### Search over biaxial strain in the (100) plane for a target mean nearest-neighbour distance in Sn3SeS2 (Immm)

This section describes a search for the biaxial strain in the (100) plane that brings the mean nearest-neighbour distance of Sn3SeS2 (Immm) to 2.8525 Å, within a tolerance of 0.0030 Å. All runs used PET-OMAD-S in UPET. Runs could be performed only at -3, -2, -1 and 0 %.

Starting at -3 %, we obtain 2.8216 Å. Our value is too low. We know that stretching a crystal usually moves its atoms apart, so the next setting to try is -2 %, and it yields 2.8506 Å. That result lies within the tolerance, so the search stops after two runs.